At which pressure does the lattice parameter a of AgBr (rock salt) reach 5.73 Å, within 0.01 Å? This question is answered by calculations with r2SCAN in GPAW. Only the settings 0, 1.5, 3 and 6 GPa can be used in the calculations.

The first run, at 6 GPa, gives 5.60 Å. Because the current value is too low and pressure usually shortens the lattice parameters, the setting is moved accordingly. The run at 1.5 GPa gives 5.73 Å. The result falls within the tolerance, and the search stops after two runs.